### The band gap across crystals that contain gallium and the search for a chosen value

This section seeks, among 10 crystals that contain gallium, a crystal whose band gap equals 4.6 eV to within 0.2 eV, with each candidate calculated in turn using HSE06@PBE as implemented in GPAW. Structural relaxation had been performed earlier with LDA, and the resulting crystal structures were used as they were. Already known for each candidate is the mean atomic mass, which the following table lists.

| candidate | mean atomic mass (u) |
|---|---|
| LiGaO2 (Pna2_1) | 27 |
| LaGaO3 (R-3c) | 51 |
| GaTlSe2 (I4/mcm) | 108 |
| Ga3AsP2 (I-4m2) | 58 |
| GaAlP2 (Pmc2_1) | 40 |
| AlGa2InAs4 (Cm) | 73 |
| AlGa2InP4 (Cm) | 51 |
| Al2GaInSe6 (R3) | 71 |
| GaInAg2Te4 (I-4) | 114 |
| AlGa2InO6 (R3) | 38 |

The choice of candidates is guided by earlier results for crystals that contain gallium, in which the band gap is mostly smaller where the mean atomic mass is higher.

For the first candidate, AlGa2InP4, the result is 2.1 eV. The result lies below the target, so the next candidate should have a lower mean atomic mass. This is LiGaO2, whose mean atomic mass is 27 u, and it yields 5.3 eV. A linear estimate based on the last two results suggests a mean atomic mass of about 32 u. Of the remaining crystals, AlGa2InO6 (38 u) lies nearest to this, and its result is 4.6 eV. This crystal thus meets the target of 4.6 eV, which concludes the search.